**Looking through films with (010) faces for a crystal with a given electron affinity**

The task is to find, among 11 films with (010) faces, a crystal with an electron affinity of 4.311 eV, within 0.030 eV. Each candidate is calculated in turn with PBE in GPAW. Earlier calculations give the band gap of each candidate, listed below.

| candidate | crystal structure | film | band gap (eV) |
|---|---|---|---|
| GaIn5As6(010) | Cm | 6.5 Å | 0.593 |
| Cs2Rb2Se3S3(010) | Cm | 11.9 Å | 1.086 |
| Cd2SnO4(010) | Pbam | 10.1 Å | 0.665 |
| GeSnSb2Te5(010) | Cm | 6.2 Å | 0.716 |
| MgZn2CdTe4(010) | Cm | 9.0 Å | 1.779 |
| In5As2P3(010) | Cm | 8.6 Å | 1.031 |
| Al2SbP(010) | Cm | 8.3 Å | 1.027 |
| YTaO4(010) | P2/c | 16.6 Å | 4.066 |
| Si2Sn(010) | Imm2 | 18.6 Å, H-capped | 0.492 |
| Cd4SeS3(010) | Cm | 4.2 Å | 2.273 |
| Ga2Te3(010) | Cc | 19.3 Å | 0.610 |

Earlier results give us a hint for films with (010) faces. Those whose band gap is larger mostly have an electron affinity that is smaller, so we pick candidates with that in mind.

The search begins with Al2SbP(010), which gives 4.214 eV.

That is too low, so the next candidate should have a smaller band gap: GeSnSb2Te5(010), with 0.716 eV. It gives 3.798 eV.

The result for GeSnSb2Te5(010) moved away from the target, against the rule of thumb, so the band gap is not all that counts. The search goes on. Since the result is below the target, we pick a crystal with a smaller band gap, namely GaIn5As6(010) (0.593 eV). It gives 4.305 eV.

This is close enough, so the search ends with this crystal after three runs.